The aim is to find the biaxial strain in the (010) plane at which the density of Sc4AlN5 (Immm) reaches 4.25 g/cm³, to within 0.01 g/cm³. The density is calculated with PET-MAD-S 1.6 in UPET 0.3.1. Calculations are available only at the following settings: 0, +0.8, +1.6 and +2.4 %.

Starting at 0 %, the result is 4.29 g/cm³.

Because stretching a crystal usually lowers its density, a value that is too high points the search towards +0.8 %, where the result is 4.24 g/cm³. As this falls within the tolerance, the search is complete.